Finding the pressure that gives AlCuAg (Imm2) a chosen lattice parameter c

At which pressure does the lattice parameter c of AlCuAg (Imm2) come to 8.550 Å, within 0.006 Å? This is answered with PBEsol in VASP. The available runs are limited to 0, 1.5, 3 and 6 GPa.

The first setting is 0 GPa. It gives 8.662 Å. The result so far is too high. Since pressure usually shortens the lattice parameters, the next setting is 3 GPa. It gives 8.604 Å. A straight line through the last two runs reaches the target at about 5.8 GPa. The nearest setting available is 6 GPa. It gives 8.547 Å. This lies close enough to the target of 8.550 Å. The search stops after three runs.